Among 11 crystals of three elements, we look for one with a maximum zone-centre phonon frequency without LO shift of 403.19 cm⁻¹ ± 20.00 cm⁻¹. Candidates are calculated one by one with PBE+D3(BJ) in the unnamed code. Known volumes per atom from earlier calculations, one per candidate:

| candidate | structure | volume per atom (Å³) |
|---|---|---|
| In4Te3S3 | P2/m | 26.30 |
| NbMoSe4 | Pmma | 20.27 |
| ScGaTe3 | P3m1 | 30.60 |
| HfSeS | P3m1 | 22.97 |
| ReTeS | P-6m2 | 20.18 |
| WPI | P6_3mc | 19.96 |
| AlB5As6 | P-6m2 | 19.03 |
| WSnS4 | P-3m1 | 19.58 |
| GaIn3Se4 | P3m1 | 28.05 |
| VSnS4 | P-3m1 | 19.65 |
| InB3N4 | Imm2 | 11.47 |

Earlier calculations on crystals of three elements show volumes per atom and maximum zone-centre phonon frequencies without LO shift mostly moving in opposite directions: a larger volume per atom tends to come with a lower maximum zone-centre phonon frequency without LO shift. The search relies on this. VSnS4 is calculated first and gives 377.57 cm⁻¹. To raise the value, the next choice has a smaller volume per atom: WSnS4, with 19.58 Å³, giving 406.32 cm⁻¹. This crystal is the match, and the search concludes.